The share of S replaced by Se at which PtS (rock salt) attains a lattice parameter a of 4.976 Å, within 0.010 Å, is sought through calculations with PBEsol in SIESTA 5.4.2. The computed data cover only the settings 0, 25, 50, 75 and 100 %.

A first calculation at 25 % yields 5.054 Å. The result exceeds the target, and a single run fixes no direction, so a trial at 75 % is made, giving 5.184 Å. That step moved away from the target, so the search turns to 0 %, with 4.979 Å. The target of 4.976 Å is thus met within the tolerance.